Tuning Cu3Au3Sn2 (Amm2) to a wanted mean nearest-neighbour distance by varying the strain along [010] under uniaxial stress

The question is at which strain along [010] under uniaxial stress the mean nearest-neighbour distance of Cu3Au3Sn2 (Amm2) reaches 2.662 Å, within 0.001 Å. I answered it with PBEsol calculations in VASP. The settings available are -4.5, -3, -1.5 and 0 %. No other values can be run.

A first calculation at 0 % comes out at 2.656 Å. The first run already used the setting at the end of the range, and the value came out too low. That leaves only the settings on one side to try, so the next run was -1.5 %. It gave 2.662 Å. That is within the tolerance, so the search stops here.